Search over pressure for a target lattice parameter c in Al5NiCuPt2 (P3m1)

The aim is to find the pressure that brings the lattice parameter c of Al5NiCuPt2 (P3m1) to 10.2099 Å, within 0.0030 Å. We answer this with PBEsol in Quantum ESPRESSO. The available settings are limited to 0, 1.5, 3 and 4.5 GPa.

The search begins at 0 GPa, which gives 10.2449 Å. The current value is too high. Since pressure usually shortens the lattice parameters, the next run uses 3 GPa and gives 10.2088 Å. The result meets the target of 10.2099 Å within the tolerance, so the search stops after two runs.